To find the pressure that gives CuAg2Sn (P3m1) a lattice parameter c of 8.8374 Å within 0.0060 Å, I ran r2SCAN calculations in VASP. Settings other than 0, 2.5, 5 and 7.5 GPa cannot be run.

Run one, at 5 GPa: 8.7521 Å. The value so far is too low. Since pressure usually shortens the lattice parameters, the next run was 0 GPa, which gave 8.8370 Å. That is within the tolerance of the target, so the search ends here.